To find which of 13 crystals of space group R-3 has a band gap of 5.99 eV within 0.20 eV, I calculated the band gap for one candidate at a time with mBJ in VASP 6.6.1. Before these calculations, the structures had been relaxed with a different method, PBEsol.

The table below gives the known mean atomic mass of each candidate.

\begin{tabular}{lr}
\hline
candidate & mean atomic mass (u) \\
\hline
MgSiSe3 & 57.86 \\
LiBiO3 & 52.78 \\
ScAlBi2O6 & 58.59 \\
Hf3GeO8 & 61.34 \\
MgSiS3 & 29.71 \\
AlGaO3 & 28.94 \\
MgSiO3 & 20.08 \\
Sc3InO6 & 34.57 \\
NaTaO3 & 50.39 \\
YAlO3 & 32.78 \\
MgCdC2O6 & 25.67 \\
ScGaBi2O6 & 62.86 \\
TiZnO3 & 32.25 \\
\hline
\end{tabular}

For crystals of space group R-3, previous results suggest that the mean atomic mass and the band gap tend to move in opposite directions. So a candidate with a higher mean atomic mass is likely to have a smaller band gap.

The first candidate is MgCdC2O6, and its band gap comes out at 6.46 eV. To bring the value down, the next candidate needs a higher mean atomic mass. That is MgSiS3, with 29.71 u, which gives 2.51 eV. Drawing a straight line through the last two points, the target sits near a mean atomic mass of 26.15 u. The closest remaining crystal is AlGaO3, at 28.94 u, which gives 6.05 eV. So this crystal is the one, found after three runs.